At which pressure does the lattice parameter a of SiGe15 (Pm) hit 6.883 Å, within 0.004 Å? We find out by running Tersoff calculations in LAMMPS 22 Jul 2025. For this study, runs are limited to 0, 1, 2 and 3 GPa, with nothing in between.

We start at 0 GPa and get 6.910 Å. So far the result is too high. We know that pressure usually shortens the lattice parameters, so that points to 1 GPa as the next setting. It gives 6.881 Å. That result is within the tolerance, which wraps up the search after two runs.